**Rh (fcc): adjusting strain along [111] under uniaxial stress to obtain a required density**

At which strain along [111] under uniaxial stress does the density of Rh (fcc) reach 12.26 g/cm³, within 0.01 g/cm³? This is determined here through TM calculations in VASP. Only the settings -1.2, 0, +1.2 and +2.4 % are accessible to the calculations.

Starting at −1.2 %, the value obtained is 12.54 g/cm³. At this stage the result is too high. It is known that stretching a crystal usually lowers its density. The search therefore moves to 0 %, where the value is 12.45 g/cm³.

From the last two runs, a linear estimate puts the target at approximately +2.5 %. The nearest setting that can be used is +2.4 %, which gives 12.26 g/cm³. The target is thereby reached within the tolerance, which ends the search after a total of three runs.